### The band gap of AlGa3O6 (R3) as a function of the biaxial strain in the (0001) plane

Using SIESTA with LDA, runs at several settings were made to find the biaxial strain in the (0001) plane at which the band gap of AlGa3O6 (R3) is 3.60 eV, within 0.05 eV. Only the settings -1.5, 0, +1.5 and +3 % were available for the runs.

Starting at −1.5 %, the calculation returns 3.70 eV.

Run one used an end setting and came out too high. That leaves settings on one side only. Next is 0 %, which gives 3.46 eV.

Neither −1.5 % nor 0 % meets the tolerance, although the target of 3.60 eV lies between their results and the two settings are neighbours. The closest result is 3.70 eV, from −1.5 %. Drawing a straight line between both results gives about −0.9 % for the target.